This section determines the biaxial strain in the (001) plane that gives GeS2 (I-42d) a density of 3.17 g/cm³, within 0.01 g/cm³, from r2SCAN calculations in the unnamed plane-wave code. The available settings are limited to -1.5, 0, +1.5 and +3 %.

The search begins at 0 %, which gives 3.12 g/cm³. So far the result is too low. From physics, stretching a crystal usually lowers its density. This points to -1.5 %, and the run gives 3.17 g/cm³. The search therefore ends after two runs, since the result falls within the tolerance.